Sought here is the thickness of a film with (10-10) faces that gives Ta2C (CdI2 type) a density of states near the Fermi level of 0.689 states/eV per atom within 0.020 states/eV per atom. The values come from PBEsol in GPAW 26.7.0. Sampling is restricted to 5.4, 8, 10.7 and 13.4 Å, with nothing in between.

Starting at 13.4 Å yields 0.641 states/eV per atom. With the first run at a limit of the range and its value too low, the remaining choices all lie on one side. The run at 8 Å yields 0.846 states/eV per atom. The target lies between the results at 8 Å and 13.4 Å, so 10.7 Å is next. It gives 0.691 states/eV per atom. The target of 0.689 states/eV per atom is met within the tolerance, and the search is complete after three runs.